**Searching among crystals that contain lanthanum for a target bulk modulus**

In this section I try to find which of 16 crystals that contain lanthanum has a bulk modulus of 44 GPa to within 6 GPa, calculating the bulk modulus of one candidate after another with PBEsol in GPAW.

For each of the candidates, the formation energy had already been calculated previously, and the values are listed below.

| candidate | formation energy (eV/atom) |
|---|---|
| LaLuO3 (P-6m2) | -3.262 |
| LaHg (CsCl type) | -0.543 |
| LaLuO3 (P3m1) | -3.452 |
| LaLuF6 (P2/m) | -3.998 |
| LaPd3 (Cu3Au type) | -0.774 |
| LaTe (rock salt) | -1.602 |
| KLaTe2 (R-3m) | -1.444 |
| LaAlHg2 (Heusler) | -0.429 |
| LaBi (rock salt) | -1.070 |
| La2ScAlO6 (P4/mmm) | -3.378 |
| LaLuO3 (P-3m1) | -3.442 |
| LaLuV2O8 (I-4m2) | -2.988 |
| KLaZr2O6 (P4/mmm) | -3.279 |
| Cs2NaLaCl6 (P4/mmm) | -2.163 |
| LaYCl6 (P-6) | -2.438 |
| LaAlGa (P-6m2) | -0.581 |

For crystals that contain lanthanum, earlier results indicate that a higher formation energy usually goes together with a lower bulk modulus. This helped in deciding which candidate to try. I started with Cs2NaLaCl6, and its bulk modulus comes out as 20 GPa. Since the result is too low, I chose a crystal with a lower formation energy next, namely LaLuV2O8 (-2.988 eV/atom), and it gives 128 GPa. A linear estimate from the last two results places the target near a formation energy of -2.346 eV/atom. Among the candidates left, LaYCl6 is closest at -2.438 eV/atom, and its result is 41 GPa. Since this result lies within the tolerance, this crystal is the one being looked for, and the search was complete after three runs.